### The mean nearest-neighbour distance as a search criterion across crystals of space group I-4m2 that contain phosphorus

Target: a mean nearest-neighbour distance of 2.369 Å, within 0.009 Å. Candidates: 12 crystals of space group I-4m2 that contain phosphorus. Method: PET-MAD-S 1.6 in UPET, one candidate per run.

The known mean atomic masses of the candidates are as follows.

```
candidate,mean atomic mass (u)
Ga3SbP2,65.5
GaIn2As2P,80.0
AlGa2P3,43.2
Ga5As2P3,59.1
Al4GaP5,33.3
Al2GaAs2P,50.8
In5As2P3,81.7
Al5As2P3,37.8
Al3Sb2P,59.2
In3Sb2P,103.2
Ga2CuPS2,49.7
Al2InAs2P,58.3
```

The choice follows a trend from earlier results for crystals of space group I-4m2 that contain phosphorus: where the mean atomic mass is higher, the mean nearest-neighbour distance is mostly larger.

A first calculation, for Al2GaAs2P, gives 2.422 Å.

This is too high, so a crystal with a lower mean atomic mass is next: AlGa2P3, with 43.2 u. It gives 2.363 Å.

The result is close enough to 2.369 Å, so this is the crystal looked for.